Choice of the pressure for a prescribed band gap of Sc2Bi2Te3Se3 (Cm)

At which pressure does Sc2Bi2Te3Se3 (Cm) attain a band gap of 0.393 eV (tolerance 0.020 eV)? This is addressed with PBE+D3(BJ) calculations performed in the unnamed code. Calculations are available only at the following settings: 0, 1.5, 3 and 6 GPa.

Starting at 3 GPa, the calculation returns 0.184 eV. Too low. To determine the trend, a second run is made at 1.5 GPa, yielding 0.232 eV. The change was in the right direction but insufficient. Continuing to 0 GPa gives 0.386 eV. This meets the target of 0.393 eV within tolerance, and the search stops.